This search goes through 10 crystals of space group P4/mmm for a density of 7.66 g/cm³, within 0.50 g/cm³. LDA calculations in VASP 6.6.1 treat one candidate at a time. The table lists the known mean atomic mass for each candidate.

```
candidate  mean atomic mass (u)
NaLu                      98.98
CdPt                     153.75
O                         16.00
HgPt                     197.84
ZnPt                     130.23
BAs                       42.87
NaLaS2                    56.51
CuAu                     130.26
LiSc                      25.95
AsTe                     101.26
```

For crystals of space group P4/mmm, earlier results link a higher mean atomic mass to a higher density in most cases, which helps pick the next candidate. The search starts with ZnPt, which gives 15.82 g/cm³. The last result is too high. A lower mean atomic mass points to NaLaS2 (56.51 u), which gives 4.00 g/cm³. By a straight line through the two latest results, the target lies near a mean atomic mass of 79.34 u. NaLu, at 98.98 u, is nearest and gives 5.81 g/cm³. Below the target. AsTe has a higher mean atomic mass, 101.26 u, and gives 7.60 g/cm³. That matches 7.66 g/cm³ within the tolerance. The search stops after four runs.